### Finding the pressure that gives BN (R3m) a chosen band gap

For BN (R3m) I look for the pressure at which the band gap comes to 3.91 eV, within 0.01 eV, using LDA calculations in FLEUR. I should add that the structures themselves were relaxed earlier with r2SCAN+rVV10, not with the method used for these values. Keep in mind that the only settings I am able to compute are 0, 1.5, 3 and 4.5 GPa.

I begin at 3 GPa, which gives 3.77 eV. Too low, then. I do not yet know which way to move, so I try 0 GPa, which gives 3.91 eV. This is close enough. The answer is 0 GPa, where the value is 3.91 eV.